This section records a search for the strain along [11-20] under uniaxial stress at which the transverse strain of SiC (P3m1) equals 0.21 % to within 0.05 %. All runs used AM05 in VASP 6.6.1. Calculations are possible at -3, -1.5, +1.5 and +3 % only, and at no other setting.

At +3 %, the first run gives -0.47 %. So far the value is too low. Since a crystal that is stretched in one direction usually shrinks across it, I moved to +1.5 %, which gives -0.23 %.

The linear estimate from the last two runs is about -1.3 %. I used -1.5 %, the nearest setting available, and it gives 0.22 %. The result meets the target of 0.21 % within the tolerance, so the search ends after three runs.